Among 11 crystals that contain cadmium, we seek a crystal whose band gap equals 0.62 eV to within 0.04 eV. Candidates are calculated one after the other with PBEsol, using VASP.

The table below gives the known mean atomic mass of every candidate.

```
candidate            mean atomic mass (u)
Cd3SnSe4 (P4/mmm)                   96.48
Cd4Hg2TeSe5 (P3m1)                 114.44
ZnIn4CdO8 (F-43m)                   54.65
CdGe3S4 (R3m)                       57.32
Cd2Hg2SeO3 (P4/mmm)                 94.12
Cd3SiO5 (P4/nmm)                    49.48
Zn2Ga2CdO6 (R3m)                    43.51
Zn2Cd4Te5Se (Pmm2)                 108.11
Mg6CdO7 (I4/mmm)                    26.45
Mg2ZnCdS4 (P4mm)                    44.33
CdHgS2 (P4/mmm)                     94.28
```

Earlier results for crystals that contain cadmium show that those with a higher mean atomic mass mostly have a smaller band gap. This guides the choice of the next candidate.

1. The search begins with CdHgS2. Its band gap is 0.00 eV.
2. Being below the target, the result points to a crystal with a lower mean atomic mass. For CdGe3S4, with 57.32 u, the calculation gives 0.00 eV.
3. The value lies below the target. Choosing a lower mean atomic mass, the next candidate is Mg6CdO7 at 26.45 u, giving 1.44 eV.
4. A linear estimate from the last two results puts the target near a mean atomic mass of 44.03 u. The closest remaining candidate is Mg2ZnCdS4, with 44.33 u, which yields 0.62 eV.

This crystal is therefore the one sought, and the search ends.